## Candidates from crystals that contain iron with a required density

Among 12 crystals that contain iron, one with a density of 6.3 g/cm³ (tolerance 0.3 g/cm³) is sought. Candidates are calculated one after the other with PBEsol in GPAW 26.7.0. To guide the choice, the table below gives the known mean atomic mass of every candidate.

| candidate | mean atomic mass (u) |
|---|---|
| Fe3Co4Ni4Pt (Pmm2) | 69 |
| Fe2As (P4/nmm) | 62 |
| MnFePt6 (Fm-3m) | 160 |
| InFeCuMo (P4mm) | 83 |
| BaFe2P2 (I4/mmm) | 62 |
| FeMo7 (Im-3m) | 91 |
| GaFe2Au (Heusler) | 95 |
| FeCo2Pt (P2/m) | 92 |
| GaFe4Os2Sn (Amm2) | 99 |
| FeCo (R-3m) | 57 |
| Fe2S3 (R-3c) | 42 |
| KFeF3 (P4/mmm) | 30 |

Since earlier results for crystals that contain iron show that a higher mean atomic mass mostly goes with a higher density, the mean atomic mass serves as a guide in this search.

We start with GaFe4Os2Sn, which gives 12.3 g/cm³. To bring the value down, we go to a lower mean atomic mass. The candidate Fe2S3, at 42 u, gives 5.2 g/cm³. From a linear estimate through the last two results, the target lies near a mean atomic mass of 51 u. The closest remaining candidate is FeCo, at 57 u, which gives 8.8 g/cm³. Taken together, the results and the search rule indicate that the wanted crystal should have a mean atomic mass in the range from 42 u to 57 u. None of the untried candidates has a mean atomic mass in this range, so the search stops here. Of all crystals computed, Fe2S3 came closest, with 5.2 g/cm³.